Screening films with (010) faces for a target ionisation energy

The target is an ionisation energy of 7.99 eV within 0.10 eV. Candidates are 11 films with (010) faces, calculated successively with PBE in VASP. The band gap of each candidate is known from earlier calculations, as listed below.

| candidate | crystal structure | film | band gap (eV) |
|---|---|---|---|
| Al2InBi2As(010) | Cm | 4.5 Å | 1.17 |
| CaTi2O5(010) | Pmmn | 11.8 Å | 2.83 |
| SiGeO4(010) | Pc | 7.1 Å | 2.93 |
| AlIn4SbP4(010) | Cm | 4.2 Å | 1.73 |
| GaInAsP(010) | Cm | 8.2 Å | 1.30 |
| Ge2TeS(010) | Cm | 6.1 Å | 0.83 |
| Si4GeSn(010) | Imm2 | 6.1 Å, H-capped | 1.09 |
| Sn2Sb2Se5(010) | Cm | 5.9 Å | 1.15 |
| HfTiS4(010) | Pc | 18.6 Å | 0.69 |
| YScN2(010) | C2/m | 6.7 Å | 0.99 |
| ZnWO4(010) | P2/c | 5.8 Å | 3.39 |

Earlier results show that films with (010) faces with a larger band gap mostly have a higher ionisation energy. The selection follows this trend.

The first candidate, AlIn4SbP4(010), gives 5.36 eV. The result falls short of the target. Next is SiGeO4(010), with a larger band gap of 2.93 eV, which yields 7.98 eV. This crystal fulfils the requirement, and the search is complete after two runs.